Question: at which share of Zn replaced by Mg does the lattice parameter c of ZnAlSbTe (R3m) reach 7.68 Å, within 0.02 Å? Calculations with PBEsol in VASP answer it. We can run at 0, 33.3, 66.7 and 100 % only.

The first run, at 100 %, gives 7.82 Å. Because the first run already sits at the end of the available range and its result is too high, the search continues on the one remaining side with 33.3 %, which yields 7.58 Å. The linear estimate from the last two runs is about 61 %, so the next run is at 66.7 %, the nearest setting: 7.69 Å. This meets the target of 7.68 Å within tolerance, and no further runs are needed.